The question is at which biaxial strain in the (001) plane the mean nearest-neighbour distance of C (diamond) reaches 1.5628 Å, within 0.0020 Å. I answer it with MACE-MPA-0 calculations in MACE 0.3.16. My runs are limited to -3, -1.5, 0, +1.5 and +3 %.

At 0 % the result is 1.5493 Å. Status: the value is too low. From physics, stretching a crystal usually moves its atoms apart. I therefore ran +1.5 % next, which returned 1.5614 Å. This value is acceptable, and I stopped the search.